Which of 14 films with (10-10) faces had an ionisation energy of 5.284 eV, within 0.100 eV? The ionisation energy was calculated for one candidate at a time with HSE06 in VASP. The calculations started from structures that had already been relaxed with PBE.

The band gap of the candidates had been calculated before, and the values appear in the table below.

```json
[
  {"candidate": "MgO(10-10)", "crystal structure": "P6_3/mmc", "film": "9.1 Å", "band gap (eV)": 4.5},
  {"candidate": "ScAl2N3(10-10)", "crystal structure": "P-3m1", "film": "9.1 Å", "band gap (eV)": 2.2},
  {"candidate": "Sc2InN3(10-10)", "crystal structure": "P-3m1", "film": "11.3 Å", "band gap (eV)": 0.9},
  {"candidate": "CdS(10-10)", "crystal structure": "P6_3mc", "film": "10.9 Å", "band gap (eV)": 2.1},
  {"candidate": "NaS(10-10)", "crystal structure": "P-62m", "film": "4.4 Å", "band gap (eV)": 2.3},
  {"candidate": "Sc2AlN3(10-10)", "crystal structure": "–", "film": "8 Å, Sc at the surface", "band gap (eV)": 1.6},
  {"candidate": "GaSb(10-10)", "crystal structure": "wurtzite", "film": "15.2 Å", "band gap (eV)": 1.0},
  {"candidate": "AgHF2(10-10)", "crystal structure": "R-3m", "film": "8.9 Å", "band gap (eV)": 2.7},
  {"candidate": "ZnSe(10-10)", "crystal structure": "wurtzite", "film": "10.5 Å", "band gap (eV)": 2.7},
  {"candidate": "SiC(10-10)", "crystal structure": "P6_3mc", "film": "8.0 Å, H-capped", "band gap (eV)": 3.8},
  {"candidate": "CdZnS2(10-10)", "crystal structure": "P6_3mc", "film": "3.5 Å", "band gap (eV)": 3.1},
  {"candidate": "Mg2TeSe(10-10)", "crystal structure": "–", "film": "7 Å, Se at the surface", "band gap (eV)": 2.3},
  {"candidate": "CdTe(10-10)", "crystal structure": "wurtzite", "film": "16.2 Å", "band gap (eV)": 1.8},
  {"candidate": "LaCl3(10-10)", "crystal structure": "P6_3/m", "film": "13.2 Å", "band gap (eV)": 5.7}
]
```

Earlier results for films with (10-10) faces showed that those with a larger band gap mostly had a higher ionisation energy, and this guided the choice.

CdS(10-10) was calculated first. Its ionisation energy came to 6.349 eV.

The value was too high, pointing to a smaller band gap. The next candidate, Sc2InN3(10-10) with 0.9 eV, gave 4.144 eV.

Joining the last two results with a straight line suggested a band gap near 1.5 eV. Sc2AlN3(10-10), at 1.6 eV, was the nearest remaining choice and gave 4.399 eV.

The value was too low, pointing to a larger band gap. The next candidate, CdTe(10-10) with 1.8 eV, gave 5.775 eV.

Here the trail went cold. The wanted crystal, going by the results and the rule that had shaped the search, needed a band gap between 1.6 eV and 1.8 eV. Every candidate still waiting to be tried fell outside those bounds. Of all the crystals computed, CdTe(10-10)'s value of 5.775 eV had been the closest.